Searching crystals that contain carbon for a wanted density

To find which of 11 crystals that contain carbon has a density of 13.75 g/cm³ within 0.40 g/cm³, we run revPBE calculations in SIESTA, one candidate at a time.

For guidance, the table below gives the known mean atomic mass of every candidate.

| candidate | mean atomic mass (u) |
|---|---|
| MgTl2C2 (P-3m1) | 91 |
| Ta2NbC3 (P-6) | 82 |
| HfTaC2 (P4/mmm) | 96 |
| WC (WC type) | 98 |
| NbSiC2 (P6_3mc) | 36 |
| Ta3Mo2C5 (Immm) | 79 |
| Ta3V2CrC6 (P-6) | 64 |
| MgB2C2 (P-3m1) | 14 |
| Nb3AlC2 (P6_3/mmc) | 55 |
| Ta3CN2 (Imm2) | 97 |
| Nb6P5C (P2/m) | 60 |

Looking at earlier results for crystals that contain carbon, a higher mean atomic mass usually comes with a higher density. The search makes use of this. The search opens with Nb3AlC2, and its density is 6.67 g/cm³. Since the result is below the target, the next candidate should have a higher mean atomic mass. We pick WC (98 u), which gives 15.29 g/cm³. From a linear estimate based on the last two results, the target lies at a mean atomic mass of about 90 u. Among those left, MgTl2C2 is nearest (91 u) and gives 8.25 g/cm³. A linear estimate through the two most recent results gives a mean atomic mass of about 96 u. Of the candidates still available, HfTaC2 lies nearest at 96 u, and its result is 13.32 g/cm³. The last result is too low, which points to a crystal with a higher mean atomic mass. For Ta3CN2, with 97 u, we get 13.58 g/cm³. That settles it: this is the crystal the search set out to find.